Setting the maximum zone-centre phonon frequency without LO shift of MgZnO2 (P3m1) through the biaxial strain in the (0001) plane

Which biaxial strain in the (0001) plane gives MgZnO2 (P3m1) a maximum zone-centre phonon frequency without LO shift of 509.3 cm⁻¹, within 1.0 cm⁻¹? Runs with PBE in VASP settle the question. Calculations are available only at the following settings: 0, +0.8, +1.6 and +2.4 %.

The first run, at 0 %, gives 516.0 cm⁻¹. A value that is too high at an extreme setting leaves one direction open. The search moves to +1.6 %, which gives 503.7 cm⁻¹.

The last two runs, joined by a straight line, meet the target at about +0.87 %. The run at +0.8 %, the nearest available, gives 509.6 cm⁻¹. The result meets the target of 509.3 cm⁻¹ within the tolerance, so no further run is needed. The search took three runs.